Matching a required shear modulus among crystals of space group Imm2

Among 10 crystals of space group Imm2, one with a shear modulus of 88 GPa, within 5 GPa, is sought. Calculations use PET-OMat-S in UPET, one candidate per run.

The table lists the mean nearest-neighbour distance of every candidate, taken from earlier calculations.

| candidate | mean nearest-neighbour distance (Å) |
|---|---|
| GaIn2SbN2 | 2.18 |
| AlGa2In2P5 | 2.43 |
| Ti2Mo2CN | 2.05 |
| TbYAl8 | 2.78 |
| Ta5MoC3N3 | 2.09 |
| SiGeC14 | 1.60 |
| YScInN3 | 2.31 |
| Al7As2P3N2 | 2.23 |
| In3SbAs2 | 2.71 |
| TiTaVB3 | 2.20 |

Earlier results for crystals of space group Imm2 show that those with a larger mean nearest-neighbour distance mostly have a lower shear modulus. This guides the choice of the next candidate. Candidate one, AlGa2In2P5, yields 39 GPa. The value is too low. TiTaVB3, whose mean nearest-neighbour distance is smaller at 2.20 Å, gives 107 GPa. A straight-line estimate gives a mean nearest-neighbour distance of about 2.26 Å. Of the remaining candidates, Al7As2P3N2 at 2.23 Å is nearest. Result: 52 GPa. The search rule, applied to the data collected, narrows the required mean nearest-neighbour distance to between 2.20 Å and 2.23 Å. None of the candidates still untested lies inside these limits. TiTaVB3 came closest, with 107 GPa. The search is therefore stopped without a crystal that meets the target of 88 GPa.